The aim is to identify, from 12 crystals that contain titanium, a crystal whose density equals 7.32 g/cm³ with a tolerance of 0.10 g/cm³. Candidates are calculated one after another with AM05 in VASP. Each candidate is listed below together with its mean atomic mass, which is known beforehand.

```
candidate,structure,mean atomic mass (u)
BaZrTiSnO6,P4mm,49.1
Sr2ZrTiO6,I4/m,41.0
Ba2TiSnO6,P4/mmm,53.7
HfTiWSi6,P2,64.3
TiInCN,P4/mmm,47.2
TiTaW2,P4mm,149.1
TiN,P6_3/mmc,30.9
TiCr3N4,Pm-3m,32.5
TiAlCuRh,F-43m,60.3
Ti5Ru3,P4/mmm,67.8
TiNb2CN2,Amm2,45.6
Ti2Zn,P6_3/mmc,53.7
```

Among crystals that contain titanium, previous calculations show that a higher mean atomic mass generally accompanies a higher density. The selection is informed by this correlation.

1. The first candidate, Sr2ZrTiO6, gives a density of 5.32 g/cm³.
2. With the value too low, a higher mean atomic mass is sought, and TiAlCuRh (60.3 u) is selected. It returns 7.35 g/cm³.

This crystal thus satisfies the target, and the search ends after two runs in total.